**Finding the pressure at which HfTi2MoN4 (P3m1) reaches a target change in volume per atom**

We sought the pressure at which the change in volume per atom of HfTi2MoN4 (P3m1) reaches -0.55 %, within 0.08 %, using PBE calculations in GPAW 26.7.0. Runs can be carried out only at 1.5, 3, 4.5 and 6 GPa, with no intermediate settings.

At 4.5 GPa, the initial run returns -1.55 %. The result lies below the target. Because the direction of change is not yet known, a second run at 6 GPa was performed, which gives -2.04 %. A straight line through the last two runs reaches the target at about 1.4 GPa. The nearest available setting is 1.5 GPa, which gives -0.53 %. Since this is within the tolerance, the search is complete after three runs.